Finding a crystal with the right formation energy among crystals that contain barium

Here we search 10 crystals that contain barium for one with a formation energy of -2.72 eV/atom, with a tolerance of 0.10 eV/atom. Each step is a PBE calculation in SIESTA for a single candidate.

The table below gives the mean atomic mass of each candidate, which we know beforehand.

\begin{tabular}{lr}
\hline
candidate & mean atomic mass (u) \\
\hline
BaLa3As3S (P-6m2) & 101.4 \\
BaTi3O6 (P4/mmm) & 37.7 \\
Ba3HfTi2O9 (P4mm) & 55.3 \\
K2Ba3Sr3 (R3m) & 94.1 \\
BaHgSeO (Pm) & 108.2 \\
BaSn (Cmcm) & 128.0 \\
Ba2AgIO6 (Fm-3m) & 60.5 \\
BaSrTi2O6 (Pmm2) & 41.7 \\
Ba2NaReO6 (Fm-3m) & 58.0 \\
Ba2ZnO3 (C2/c) & 64.7 \\
\hline
\end{tabular}

Earlier results tell us something helpful about crystals that contain barium: those with a higher mean atomic mass mostly have a higher formation energy. We let this guide the search. We start with K2Ba3Sr3. The calculation gives 0.09 eV/atom. We are above the target, so we go to BaTi3O6, whose mean atomic mass of 37.7 u is lower. This gives -2.77 eV/atom. This is within the tolerance of the target, so this crystal is the one we were looking for.